At which share of In replaced by Al does the bulk modulus of In2AsP (Pmn2_1) reach 63 GPa, within 1 GPa? Calculations with PET-OMat-S in UPET 0.3.1 answer this. Calculations can only be carried out at the following settings: 0, 25, 50, 75 and 100 %.

The first run, at 100 %, gives 74 GPa. Next comes 50 %, which gives 63 GPa. It is chosen because the first run, made at the extreme setting, gave a value that was too high, so only settings on the opposite side are left to try. This meets the target of 63 GPa within the tolerance, and the search ends.